## Which of the crystals of space group P-3m1 meets a target density of states near the Fermi level?

Among 8 crystals of space group P-3m1, we seek one with a density of states near the Fermi level of 0.63 states/eV per atom to within 0.01 states/eV per atom, calculating the density of states near the Fermi level with AM05 in Quantum ESPRESSO 7.5 for one candidate at a time. The calculations employ structures relaxed in advance with PBEsol.

Known values of the mean atomic mass for all candidates are summarised as follows.

| candidate | mean atomic mass (u) |
|---|---|
| TiNbN2 | 42 |
| CrCoTe2 | 92 |
| HfCrSb2 | 119 |
| CrFeTe2 | 91 |
| MnCrTe2 | 91 |
| TiMoN2 | 43 |
| NbRuN2 | 55 |
| WMoN2 | 77 |

Earlier results for crystals of space group P-3m1 indicate that those with a higher mean atomic mass mostly also have a higher density of states near the Fermi level, and this trend guides the choice of candidates.

The initial calculation, for WMoN2, returns a density of states near the Fermi level of 0.43 states/eV per atom. The result is below the target, so HfCrSb2, with a higher mean atomic mass of 119 u, is calculated next and gives 0.63 states/eV per atom. This crystal therefore meets the criterion of 0.63 states/eV per atom, and the search concludes after two runs.